Which of the 9 crystals of space group P3m1 that contain carbon reaches a lattice parameter a of 3.089 Å, within 0.020 Å? The candidates are calculated in turn with rev-vdW-DF2, using VASP 6.6.1.

Each candidate's mean atomic mass is available beforehand and is shown in the table.

```
candidate    mean atomic mass (u)
Si3Ge2Pb3C4                 74.93
Hf2Ge2SnC                  105.49
Si2SnC3                     35.15
Ta4Ge3Pb4C5                114.41
TiSi3SnC3                   35.86
Ti2Ge2SnC                   61.95
B2CO                        12.41
Zr2Ge2SnC                   76.40
Ge2PbC3                     64.75
```

For crystals of space group P3m1 that contain carbon, earlier results indicate that a higher mean atomic mass mostly goes with a larger lattice parameter a, and the choice of candidates is guided by this. The first candidate is B2CO, and its lattice parameter a comes out as 2.616 Å. This is too low, so a crystal with a higher mean atomic mass is chosen next: Ti2Ge2SnC, with a mean atomic mass of 61.95 u. It gives 3.137 Å. Since the value lies above the target, TiSi3SnC3 follows, with its lower mean atomic mass of 35.86 u. It yields 3.101 Å. This agrees with the target of 3.089 Å within the tolerance, which identifies the crystal sought after three runs.